This section finds, by PBEsol calculations in VASP, the strain along [0001] under uniaxial stress at which the mean nearest-neighbour distance of Sc2AlInN4 (R-3m) comes within 0.001 Å of 2.182 Å. Calculations are available only at -2, -1, 0, +1 and +2 %.

Starting at 0 %, the value obtained is 2.190 Å.

The result is too high. The next setting, -2 %, was taken on the side indicated by the fact that stretching a crystal usually moves its atoms apart. It gave 2.182 Å.

This meets the target within the tolerance. No further runs were made.